Target: a volume per atom of 11.3 Å³, within 0.5 Å³. Candidates: 16 crystals of space group P3m1. Method: LDA in GPAW, one calculation at a time. The table gives the mean atomic mass, known for all candidates.

| candidate | mean atomic mass (u) |
|---|---|
| GaInAsP | 72.6 |
| Al3CoNiIr | 65.1 |
| V2GeSnC2 | 52.9 |
| BaGaGeH | 70.2 |
| AlIn2P3 | 58.3 |
| Si3GeC2 | 30.2 |
| AlIn2As3 | 80.2 |
| NbMoTeSe3 | 92.2 |
| ZnSiAs2 | 60.8 |
| Si5Ge2Pb5 | 110.1 |
| AlGaSbAs | 73.3 |
| GaInP2 | 61.6 |
| Al2InSbP2 | 58.7 |
| Al5InN6 | 27.8 |
| AlSbAsN | 59.4 |
| LuCuS2 | 75.7 |

Earlier data on crystals of space group P3m1 help here. Those with a higher mean atomic mass tend to have a larger volume per atom. So the mean atomic mass points to the next candidate.

The first candidate is NbMoTeSe3. Its volume per atom comes out at 21.0 Å³.

The result is above the target. So the next pick is V2GeSnC2, with a lower mean atomic mass of 52.9 u. It gives 14.6 Å³.

A straight line through the last two results puts the target at a mean atomic mass of about 32.6 u. Of the candidates left, Si3GeC2 comes nearest, at 30.2 u. It gives 12.7 Å³.

Too high. Next comes a crystal with a lower mean atomic mass, Al5InN6 (27.8 u). Result: 11.0 Å³.

This is the crystal that was sought.